Finding the biaxial strain in its plane that gives NbWS4 (single layer) the wanted density of states near the Fermi level

For NbWS4 (single layer), I'm looking for the biaxial strain in its plane that gives a density of states near the Fermi level of 0.74 states/eV per atom ± 0.01 states/eV per atom, using GFN1-xTB in tblite 0.8.0. The runs are limited to the following settings: -1.5, 0, +1.5 and +3 %.

Starting at +3 % gives 0.92 states/eV per atom. The value from the first run is too high, and that run used the end setting of the range. So the only settings worth trying are on the opposite side. With 0 % the result is 0.80 states/eV per atom.

A straight line through the last two runs reaches the target at about -1.5 %. The nearest available setting is -1.5 %, which gives 0.73 states/eV per atom. Close enough to the target of 0.74 states/eV per atom. Done after three runs.